**How the pressure controls the mean nearest-neighbour distance of CuPt (R-3m)**

Using VASP and r2SCAN, we look for the pressure at which the calculated mean nearest-neighbour distance of CuPt (R-3m) equals 2.638 Å, allowing a deviation of 0.001 Å. The calculations in this exercise can only be run at the following settings: 0, 1.5, 3 and 6 GPa.

Our first run is at 0 GPa, and it comes out at 2.650 Å. Since the value is too high and pressure usually brings the atoms closer together, there is no need to test settings on the other side. The next run, at 3 GPa, produces 2.638 Å. That is close enough to the target of 2.638 Å, and the search stops after two runs.